To find the pressure at which Al2GaPtRu2 (Cmmm) attains a lattice parameter a of 4.225 Å, within 0.003 Å, we performed a series of PBE calculations with the unnamed plane-wave code. Since runs are possible only at 0, 2.5, 5, 7.5 and 10 GPa, the answer is restricted to these values.

At 7.5 GPa, the initial run gives 4.194 Å.

It is known that pressure usually shortens the lattice parameters. As the current result was too low, this pointed to 5 GPa as the next setting, and the run there gave 4.209 Å.

Drawing a straight line through the last two points suggests that the target is reached at roughly 2.3 GPa. At the nearest available setting, 2.5 GPa, the calculation yields 4.225 Å.

The result is thus within the tolerance, and the search concluded after three runs in total.